### Single layers that contain bromine screened by electron affinity

Which of 10 single layers that contain bromine has an electron affinity of 4.63 eV, within 0.08 eV? The electron affinity is calculated with HSE06 in VASP, one candidate at a time. The structures come from an earlier relaxation with PBE. The band gap of each candidate is known from earlier calculations:

| candidate | band gap (eV) |
|---|---|
| ZnSnBr6 | 3.04 |
| GaAgBr4 | 2.64 |
| Mg2SnBr6 | 3.79 |
| TlBr | 3.81 |
| GaCuBr4 | 1.74 |
| CdSnBr6 | 3.06 |
| HgSnBr6 | 2.90 |
| CrBr3 | 3.04 |
| MgCdBr4 | 4.61 |
| LaGdBr6 | 5.47 |

In single layers that contain bromine, as earlier results show, the electron affinity mostly falls as the band gap rises: a larger band gap goes with a smaller electron affinity. This guides the search. TlBr is calculated first. The result is 2.17 eV. The value lies below the target, so the next candidate needs a smaller band gap. GaCuBr4, with 1.74 eV, gives 4.58 eV. This is the crystal the search was aiming for.